Using MACE-MPA-0 in MACE 0.3.16, we calculate the substitution energy of 15 phosphorus-doped crystals one at a time until one reaches 8.35 eV, within 0.30 eV.

As a starting point, the following table gives the change in volume per atom of each candidate, taken from earlier calculations.

| candidate | crystal structure | defect | change in volume (%) |
|---|---|---|---|
| TiO2 | Pbcn | P-doped, cell of 24 atoms | 7.28 |
| Si2SnC3 | Cm | P-doped, cell of 24 atoms | 0.02 |
| ZrC | rock salt | P-doped, cell of 32 atoms | 2.10 |
| Zr4Al2CN | P-3m1 | P-doped, cell of 32 atoms | 2.08 |
| MgCd3S4 | P2_1/m | P-doped, cell of 32 atoms | 0.26 |
| Si7Ge | Cm | P-doped, cell of 32 atoms | -0.89 |
| BN | wurtzite | P-doped, cell of 36 atoms | 7.30 |
| Ti2N | I4_1/amd | P-doped, cell of 30 atoms | 3.09 |
| LaSc2RuO6 | R3 | P-doped, cell of 40 atoms | 2.27 |
| Zn2SeS | P-4m2 | P-doped, cell of 32 atoms | 0.35 |
| Ta4N5 | I4/m | P-doped, cell of 36 atoms | 1.66 |
| CdHgS2 | R3m | P-doped, cell of 28 atoms | 0.16 |
| Zr3CN | R3c | P-doped, cell of 30 atoms | 2.77 |
| MoSi3C4 | P3m1 | P-doped, cell of 32 atoms | 2.75 |
| Al2GaIn3N6 | Cm | P-doped, cell of 24 atoms | 4.87 |

Earlier results give a useful pointer here: among phosphorus-doped crystals, those with a larger change in volume per atom tend, in most cases, to have a higher substitution energy as well.

A first calculation on P-doped Ti2N yields 3.21 eV.

That falls short of the target, which points to a larger change in volume per atom. The next candidate is P-doped BN (7.30 %), and it yields 8.14 eV.

That crystal meets the target within the tolerance, so the search concludes here, having taken two runs.